Finding the pressure that gives V2CuS4 (spinel) the wanted volume per atom

For V2CuS4 (spinel), we search for the pressure that gives a volume per atom of 16.621 Å³ within 0.060 Å³, calculating each setting with PET-OMat-S in UPET 0.3.1. Keep in mind that calculations are available only at 0, 1.5, 3, 4.5 and 6 GPa, so the answer has to be one of these settings.

The calculation at 0 GPa comes out at 17.164 Å³. So far the result is too high. Recall that pressure lowers the volume per atom. Following that, we try 3 GPa next and obtain 16.609 Å³.

The target is met within the tolerance, and the search is complete. For the record, interpolation between the runs places exactly 16.621 Å³ near 2.94 GPa.